Finding the biaxial strain in the (0001) plane at which the density of Si (R-3) is 2.572 g/cm³, within 0.002 g/cm³, took several SevenNet-0 calculations in SevenNet 0.13.0, which I describe below. I should add that I can only run the calculations at -1, -0.5, 0, +0.5 and +1 % and at nothing in between.

I started at 0 % and got 2.561 g/cm³. Since the value was too low and stretching a crystal usually lowers its density, the sensible next step was −0.5 %. It gave 2.565 g/cm³. A linear estimate from the last two runs gives roughly −1.38 %, and since −1 % is the nearest available setting, I ran that and obtained 2.571 g/cm³. Since this lies within the tolerance, the search was complete after three runs.